## Longitudinal speed of sound screening of crystals that contain molybdenum

Among 14 crystals that contain molybdenum, we look for one whose longitudinal speed of sound equals 4.789 km/s within 0.070 km/s. LAMMPS 22 Jul 2025 calculates the longitudinal speed of sound at the EAM level for one candidate at a time. The table below lists the known mean atomic mass of each candidate.

\begin{tabular}{lr}
\hline
candidate & mean atomic mass (u) \\
\hline
Ta2WMo (Immm) & 160.42 \\
TaMo3 (Fm-3m) & 117.20 \\
W2Mo5 (R-3m) & 121.06 \\
TiCoPtMo (F-43m) & 99.46 \\
Ta2Mo3 (R-3m) & 129.95 \\
Ta2Mo5 (I4/mmm) & 120.24 \\
Ta3Mo (P4/mmm) & 159.70 \\
TiMo3 (R-3m) & 83.93 \\
AgMo (CsCl type) & 101.91 \\
WMo (P4/nmm) & 139.90 \\
Ta2W2Mo3 (C2/m) & 145.35 \\
Ta2W2Mo (I4mm) & 165.11 \\
FeMo7 (Im-3m) & 90.94 \\
TiTaMo2 (Imm2) & 105.18 \\
\hline
\end{tabular}

Within crystals that contain molybdenum, a higher mean atomic mass mostly means a lower longitudinal speed of sound, as earlier results show. This trend steers the selection.

The search begins with W2Mo5. Its longitudinal speed of sound comes out at 6.095 km/s.

The result exceeds the target. We move to a higher mean atomic mass and take Ta2W2Mo (165.11 u), which yields 4.832 km/s.

This crystal fits the target of 4.789 km/s, and the search stops here.